Among 12 films that contain sulfur, which has an ionisation energy of 5.875 eV, within 0.100 eV? We calculate the ionisation energy for one candidate after another with PBE in CP2K 2026.2.

Values of mean nearest-neighbour distance for the candidates, known from earlier calculations, are given in the table.

```
candidate       crystal structure                     film  mean nearest-neighbour distance (Å)
BaS(110)                rock salt                   20.2 Å                                 3.16
AlCuS2(110)                 I-42d                    3.8 Å                                 2.22
PtSnS(001)                  P2_13                    9.2 Å                                 2.44
Si5S2O8(001)                    –    9 Å, S at the surface                                 1.67
Zr3S2O4(100)                    –    7 Å, S at the surface                                 2.15
BaSrSn2S4(010)                  –  12 Å, Sr at the surface                                 2.72
ZnHgS2(11-20)                P3m1                    5.9 Å                                 2.36
TiSnS4(110)                  Imma                    5.1 Å                                 2.38
Rh2S3(0001)                     –   8 Å, Rh at the surface                                 2.29
PbS(001)                        –  15 Å, Pb at the surface                                 2.88
AlAgSeS(010)                   Cc                    4.1 Å                                 2.34
BaCaSn2S4(010)                  –  12 Å, Ca at the surface                                 2.70
```

The choice is guided by a trend seen in earlier results for films that contain sulfur: a larger mean nearest-neighbour distance mostly comes with a lower ionisation energy.

For Si5S2O8(001), the first candidate, the calculation gives 6.881 eV.

The result exceeds the target. We therefore choose Zr3S2O4(100), whose mean nearest-neighbour distance is larger (2.15 Å), and obtain 6.658 eV.

The value exceeds the target, so the choice moves to a larger mean nearest-neighbour distance. PtSnS(001) (2.44 Å) gives 5.178 eV.

A straight line through the last two results puts the target at a mean nearest-neighbour distance of about 2.30 Å. Of the remaining candidates, Rh2S3(0001) comes nearest (2.29 Å). It gives 5.054 eV.

The rule of thumb fails for Rh2S3(0001): its result is further from the target. The mean nearest-neighbour distance does not account for everything, so the search goes on. To bring the result up, we pick a crystal with a smaller mean nearest-neighbour distance, namely AlCuS2(110) at 2.22 Å. The calculation gives 5.842 eV.

Since this agrees with the target 5.875 eV, the crystal sought has been found.